# Searching among crystals that contain germanium for a crystal with a chosen minimum direct gap

The aim is to find which of 11 crystals that contain germanium has a minimum direct gap of 1.88 eV, within 0.20 eV, calculating one candidate at a time with HSE06 in VASP. As input, the calculations used structures previously relaxed with PBE.

The mean atomic mass is already known for each candidate and is listed below.

```
candidate   structure  mean atomic mass (u)
Hf2GeSnO8        Immm                    56
GeSn2Te2Se      P-3m1                   107
GeO2         P4_2/mnm                    35
HfGeSn2O8        Imm2                    51
GeSn2Te3        P-3m1                   115
ZrSiGe4N8        C2/m                    37
GeSnO4           P2/c                    43
Y2SiGeO7           Cm                    36
SiGe             Pmm2                    50
SiGeO4        P-42_1m                    27
SiGeSnO6           P2                    35
```

Guiding the choice is a rule from earlier results for crystals that contain germanium: as mean atomic mass rises, minimum direct gap mostly falls. A first calculation on SiGe yields 1.28 eV. The value lies below the target. A candidate with a lower mean atomic mass is needed. ZrSiGe4N8, at 37 u, gives 2.01 eV. Being within the tolerance, this crystal concludes the search.